Which of 13 films that contain silicon has an ionisation energy of 6.0 eV, within 0.1 eV? We calculate the ionisation energy for one candidate at a time. Each run uses r2SCAN in VASP.

We start from known values. The table shows the band gap of each candidate, taken from earlier calculations.

```
candidate       crystal structure             film  band gap (eV)
Al2SiGeO7(010)                 Cm            3.9 Å           1.81
ThSiO4(110)              I4_1/amd            7.6 Å           4.64
SiSn(100)                    Imm2  8.4 Å, H-capped           1.32
LiInSi2O6(001)               C2/c            7.6 Å           2.15
BeSiAs2(110)                I-42d           11.3 Å           0.69
Si2N2O(110)                Cmc2_1           18.9 Å           4.34
Li2SiO3(110)               Cmc2_1            4.6 Å           4.70
ThHfSi2O8(100)              I-4m2            3.4 Å           4.23
SnSiO4(110)                C222_1            5.1 Å           3.39
Si4SnC(100)                  Imm2            3.6 Å           1.17
Rb2SiI5Br(100)               I4mm            7.9 Å           1.05
SiGe2(100)                   Imma  5.9 Å, H-capped           1.74
Si3C(11-20)                  P3m1            6.7 Å           0.36
```

Earlier results for films that contain silicon show a trend. Those with a larger band gap mostly have a higher ionisation energy. We use this to choose the next candidate.

The first candidate is SiGe2(100). Its ionisation energy comes out as 4.8 eV.

We are below the target. Next is SnSiO4(110), with a larger band gap of 3.39 eV. Its result is 8.6 eV.

Draw a straight line through the last two points. It meets the target at a band gap of about 2.26 eV. We take LiInSi2O6(001), with 2.15 eV, which gives 6.3 eV.

The last two results give a linear estimate. The target should lie at a band gap of about 1.99 eV. Among those left, Al2SiGeO7(010) is closest at 1.81 eV. It yields 6.0 eV.

This is the crystal we were looking for. The search stops here.